This search covers 10 crystals that contain gold. It looks for a degree of spin polarisation near the Fermi level of 45 %, within 2 %. Each run is a PBEsol calculation in FLEUR for a single candidate. The calculations used structures relaxed earlier with PBE. The candidates and their known mean atomic masses are as follows.

```
candidate,structure,mean atomic mass (u)
Au7Mo,Im-3m,184.34
VAu4,I4/m,167.76
MnAu,CsCl type,125.95
Ni3Au,Cu3Au type,93.26
NdAuIrSi3,P-6m2,102.95
Fe2Co3Au3,Pmmm,109.92
Fe2Co2Au3,I4mm,117.21
MnAuSi,half-Heusler,93.33
FeAuPd6,P4/mmm,111.42
Fe2Co3Au3,P-4m2,109.92
```

Earlier results for crystals that contain gold show a trend. Those with a higher mean atomic mass mostly have a lower degree of spin polarisation near the Fermi level. This guides the choice of candidates.

First, Fe2Co3Au3 (Pmmm) is tried. Its degree of spin polarisation near the Fermi level is 65 %.

Since the value is too high, MnAu follows. Its mean atomic mass of 125.95 u is higher. The calculation gives 44 %.

This is the crystal looked for. The search concludes.